The volume per atom of CuAgCl2 (P3m1) depends on the biaxial strain in the (0001) plane. The setting at which it reaches 23.4 Å³, within 0.1 Å³, is located here by calculations with PET-OMat-S in UPET. The available settings are restricted to -2.4, -1.2, 0, +1.2 and +2.4 %, and no intermediate values can be computed.

At 0 %, the starting point, the result is 23.0 Å³. The next run uses +1.2 % and gives 23.2 Å³. This setting was chosen because the value so far was too low, and stretching a crystal usually gives it more volume. On a linear estimate from the preceding two runs, the target should be met near +2.4 %. The next run is at +2.4 %, the nearest setting available, and gives 23.5 Å³. This value lies within the tolerance, so no further runs are needed.

All runs discussed in this entry are summarised in the table below, in chronological order.

```
strain (%),volume per atom (Å³)
0,23.0
1.2,23.2
2.4,23.5
```